The task is to determine the pressure at which the density of WS2 (P6_3/mmc) reaches 8.137 g/cm³, within 0.030 g/cm³. This is addressed by calculations with r2SCAN+D3(BJ) in VASP. Only the following settings can be evaluated: 0, 2, 4 and 6 GPa.

At 0 GPa, the initial run gives 7.640 g/cm³. With the result too low, the next setting is chosen on the side indicated by physics: pressure raises the density. The run at 2 GPa returns 7.918 g/cm³. The linear estimate based on the last two runs is approximately 3.6 GPa. The closest setting that can be used is 4 GPa, and it yields 8.131 g/cm³. The result agrees with the target of 8.137 g/cm³ within the tolerance, so no further runs are needed.